**Finding the share of As replaced by Sb that gives AlGaInAs3 (Pm) its target volume per atom**

We want the share of As replaced by Sb at which the volume per atom of AlGaInAs3 (Pm) comes to 28.82 Å³, give or take 0.30 Å³, and we are finding it with r2SCAN in VASP 6.6.1. For now, the set of settings we can run is limited to 0, 33.3, 66.7, 83.3 and 100 %.

At 100 %, the starting point, the result is 31.10 Å³.

A value that is too high from the very end of the range narrows things down to one side. Our next run therefore used 66.7 %, and it returned 28.85 Å³.

This meets the target of 28.82 Å³ within the tolerance, and the search is finished.